Setting the density of FeSe2 (Pnnm) by pressure

Task: find the pressure at which the density of FeSe2 (Pnnm) reaches 7.64 g/cm³, within 0.01 g/cm³. Calculations use PBEsol in VASP 6.6.1. Results can be obtained only for 0, 2, 4 and 6 GPa.

First run, at 0 GPa: 7.44 g/cm³.

The last result was too low. The next step follows because pressure raises the density. It is 2 GPa, which gives 7.54 g/cm³.

A linear estimate puts the target near 4.0 GPa. The run at 4 GPa, the nearest available, gives 7.64 g/cm³.

The target was 7.64 g/cm³. This result is within the tolerance, so the search stops.